Which of 12 films that contain tungsten has a density of states near the Fermi level of 0.638 states/eV per atom, to within 0.030 states/eV per atom? The density of states near the Fermi level is calculated with PBEsol in GPAW, one candidate at a time.

For each candidate the mean nearest-neighbour distance has been calculated before, and the values are listed in the table.

| candidate | crystal structure | film | mean nearest-neighbour distance (Å) |
|---|---|---|---|
| Nb2WMo3(010) | Cmm2 | 6.8 Å | 2.69 |
| W2Si3Ge(010) | Amm2 | 9.1 Å | 2.53 |
| W2B(101) | I4/mcm | 3.6 Å | 2.16 |
| Co3W(0001) | P6_3/mmc | 6.1 Å | 2.46 |
| WN(11-20) | WC type | 8.5 Å | 2.12 |
| NbWSi4(100) | C2/m | 4.0 Å | 2.52 |
| TaW(100) | Cmmm | 6.4 Å | 2.64 |
| WMoGe2(10-10) | P-3m1 | 8.2 Å | 2.50 |
| Ga5W2(100) | P4/mbm | 4.5 Å | 2.51 |
| CoNiW2(110) | Pmmm | 6.4 Å | 2.55 |
| WC(001) | Cmcm | 7.4 Å | 2.04 |
| Ta2VW3(010) | Cmmm | 4.5 Å | 2.62 |

Earlier results for films that contain tungsten show that those with a larger mean nearest-neighbour distance mostly have a higher density of states near the Fermi level. We use this to guide the choice.

1. The search opens with W2Si3Ge(010), which gives 0.532 states/eV per atom.
2. To bring the value up, we move to Ta2VW3(010), whose mean nearest-neighbour distance of 2.62 Å is larger. Its result is 1.313 states/eV per atom.
3. From a linear estimate, a mean nearest-neighbour distance of about 2.54 Å should hit the target. Of the remaining crystals, CoNiW2(110) is closest at 2.55 Å, and its result is 1.105 states/eV per atom.

After three runs, the position is as follows. The search rule and the values already obtained place the wanted mean nearest-neighbour distance between 2.53 Å and 2.55 Å, yet no remaining candidate lies within those limits. The nearest we came was W2Si3Ge(010), with 0.532 states/eV per atom.